The aim is to identify, among 11 crystals of three elements, one whose elastic constant C12 equals 157 GPa within 5 GPa. Each candidate is calculated separately in MACE using MACE-MPA-0.

Earlier calculations provide the volume per atom for every candidate, as given in the following table.

```
candidate  structure  volume per atom (Å³)
Mg3Pd3As4      P-43m                21.546
ScAsO4      I4_1/amd                12.116
Hf5MoC4        P-3m1                14.730
Al3P2N          P3m1                17.169
AgSbS2           R3m                26.551
LaLuO3      P6_3/mmc                16.204
NiMoGe          I4mm                13.217
Co3Rh2Ru        P3m1                12.742
ZrMoN2      P6_3/mmc                11.141
Ti3W2Si3    P6_3/mcm                15.283
Ag4TeSe5        I4/m                22.455
```

For crystals of three elements, previous results show a tendency for the elastic constant C12 to be lower where the volume per atom is larger. This is used to guide the search.

AgSbS2 is taken as the starting candidate, and its elastic constant C12 is found to be 57 GPa. Too low. The search turns to Al3P2N, whose volume per atom of 17.169 Å³ is smaller, and finds 68 GPa. With the value too low, ZrMoN2 is chosen next for its smaller volume per atom of 11.141 Å³. The calculation returns 230 GPa. From the last two results, a linear estimate suggests a volume per atom of about 13.857 Å³. The nearest candidate still available is NiMoGe, with a volume per atom of 13.217 Å³. It returns 154 GPa. This crystal therefore meets the target of 157 GPa within the tolerance and is the one sought.